### Searching crystals of three elements for a chosen density

The target is a density of 3.1 g/cm³, within 0.3 g/cm³. The candidates are 15 crystals of three elements. One candidate at a time is calculated with MACE-MPA-0 in MACE 0.3.16. The table gives the known mean atomic mass for every candidate.

| candidate | structure | mean atomic mass (u) |
|---|---|---|
| ZrNbZn2 | Amm2 | 78.7 |
| Zn5Cd2Ni5 | P-3m1 | 70.4 |
| TaNbRu2 | Pmmm | 119.0 |
| RbClO4 | Cmcm | 30.8 |
| Ge3Te2Se | P-3m1 | 92.0 |
| ZrTaN2 | P4/mmm | 75.0 |
| NbGaP | P-62m | 64.5 |
| ScSbO4 | P-4m2 | 38.5 |
| CoCuTe4 | P2_1/c | 105.5 |
| Ge3Sn2Pb3 | P3m1 | 134.6 |
| TaNbN2 | Pmm2 | 75.5 |
| NbCoRu2 | P4/mmm | 88.5 |
| Fe3CoNi3 | Imm2 | 57.5 |
| Li2CuSb | F-43m | 49.8 |
| Si3Se2O4 | C2 | 34.0 |

For crystals of three elements, the mean atomic mass and the density tend to rise together. A higher mean atomic mass usually means a higher density. The search uses this pattern.

1. The first candidate is NbGaP. Its density comes out as 6.8 g/cm³.
2. This is above the target. The next candidate should have a lower mean atomic mass. The choice is RbClO4 (30.8 u), which gives 2.5 g/cm³.
3. If the last two results are joined by a straight line, the target corresponds to a mean atomic mass of roughly 35.5 u. Among those not yet calculated, Si3Se2O4 (34.0 u) is nearest, and the result is 3.1 g/cm³.

This result meets the target of 3.1 g/cm³. The search ends with this crystal.